# Biaxial strain in the (001) plane required for a specified density in GeO2 (rutile)

Target: a density of 6.114 g/cm³ for GeO2 (rutile), tolerance 0.006 g/cm³. Variable: biaxial strain in the (001) plane. Calculations: r2SCAN in VASP. Only the settings -0.5, 0, +0.5 and +1 % can be run.

At 0 %, the first result is 6.152 g/cm³. Status: too high. Because stretching a crystal usually lowers its density, the search moves to +0.5 %, which yields 6.111 g/cm³. This satisfies the tolerance, so no further runs are needed. Total: two runs.